We look for a mean nearest-neighbour distance of 2.06 Å, within 0.03 Å, among 15 crystals of four elements, calculating one candidate at a time with PBEsol in VASP. This table lists the known mean atomic mass of each candidate.

| candidate | structure | mean atomic mass (u) |
|---|---|---|
| NaSn2BiO6 | P4/mmm | 56.54 |
| YSc2Ga3N6 | P3m1 | 39.34 |
| Hf2Cd3SnO9 | P3m1 | 63.79 |
| NiPtRu2Si4 | Pm | 71.03 |
| Al2Ga3SbN6 | P3m1 | 39.08 |
| YScInN3 | P2/m | 48.45 |
| ZnCdAsI | R3m | 94.90 |
| LiAlC2O6 | R-3 | 15.39 |
| AlIn3AsN3 | P3m1 | 61.05 |
| Mg4Ni3AgSb4 | P-43m | 72.35 |
| MnFe9PdPt | Pm | 71.59 |
| Al3NiCuIr | P4mm | 65.90 |
| ZrTi3Nb2N6 | P4/mmm | 42.06 |
| Ca6Ag6As5P | P-6 | 71.85 |
| Ba3HfPb2O9 | Amm2 | 76.59 |

Earlier results show a rule for crystals of four elements: if the mean atomic mass is higher, the mean nearest-neighbour distance is mostly larger too. The choice follows this rule.

1. Candidate one is Ba3HfPb2O9, and its mean nearest-neighbour distance is 2.27 Å.
2. This lies above the target. A crystal with a lower mean atomic mass comes next, namely Hf2Cd3SnO9 (63.79 u), and the result is 2.07 Å.

So this is the crystal we wanted, found after two runs.